**The biaxial strain in the (100) plane needed for a given volume per atom of FeC5O5 (C2/c)**

To find the biaxial strain in the (100) plane at which FeC5O5 (C2/c) has a volume per atom of 15.766 Å³ within 0.060 Å³, runs at several settings are calculated with HSE06+D3 in VASP 6.6.1. Calculations are available only at -2.4, -1.2, 0, +1.2 and +2.4 %.

The calculation at 0 %, the first in the series, gives 15.898 Å³.

So far the value is too high. It is known that stretching a crystal usually gives it more volume, and this points to −1.2 % as the next setting. The calculation there gives 15.616 Å³. The settings −1.2 % and 0 % are neighbours, and the target of 15.766 Å³ lies between their results, yet neither result falls within the tolerance. The closer of the two is 0 %, with 15.898 Å³. A straight line between the two results would reach the target at about −0.6 %.